We run VASP with PBEsol0 at several values of the pressure until the minimum direct gap of SiGeSn2 (R3m) lies within 0.009 eV of 1.127 eV. A relaxation with PBEsol precedes these calculations and fixes the structures. The setup permits runs at 0, 0.5, 1 and 1.5 GPa. No intermediate or further settings enter the calculation.

We begin with a run at 0 GPa. It gives 1.046 eV. With the first setting at the edge of the range and its value too low, the search has only one direction to go. It proceeds to 0.5 GPa, which gives 1.098 eV. The last two runs define a line that meets the target at roughly 0.78 GPa. We take the nearest setting, 1 GPa, and get 1.144 eV. Neither 0.5 GPa nor 1 GPa gives a result within the tolerance, although the target of 1.127 eV lies between them and no setting exists in between. The closer of the two is 1 GPa with 1.144 eV. Drawing a straight line between both results, we estimate 0.82 GPa.